For AlN (zinc blende), the biaxial strain in the (110) plane is to be found at which the volume per atom equals 10.63 Å³ to within 0.02 Å³. The question is answered by calculations with PET-OMAD-S, using UPET 0.3.1. No settings other than -1.6, -0.8, 0, +0.8 and +1.6 % were considered in the calculations.

First, a run at 0 % is performed, giving 10.50 Å³. The next run used +0.8 %, which gave 10.62 Å³. This setting was chosen on the side indicated by physics, since stretching a crystal usually gives it more volume and the preceding value was too low. The target 10.63 Å³ is thereby reached within the tolerance, and no further runs were made.